Here we search 8 crystals that contain aluminium for a minimum direct gap of 1.9 eV. The tolerance is 0.1 eV. We calculate one candidate after the other with TM in VASP. The structures used here come from an earlier relaxation with HSE06. Here is the mean atomic mass of each candidate. These values are already known.

```
candidate  structure  mean atomic mass (u)
GaAlP2          P3m1                 39.66
Al4GaAsP4         Cm                 37.65
SrAlGaS4      P4/nbm                 44.65
GaAlSb2         P3m1                 85.06
ZnAlSbTe         R3m                 85.43
AlGaTeS2        Pmm2                 57.69
AlCuTe2        I-42d                 86.43
GaAlAs2         P3m1                 61.64
```

Among crystals that contain aluminium, a higher mean atomic mass mostly goes with a smaller minimum direct gap, according to earlier results. That helps us pick the next candidate. First candidate: GaAlP2. Its minimum direct gap is 1.7 eV. This is too low, so we go to a crystal with a lower mean atomic mass. That is Al4GaAsP4, with 37.65 u. Its result is 1.9 eV. That is close enough to 1.9 eV. This crystal is the one we wanted.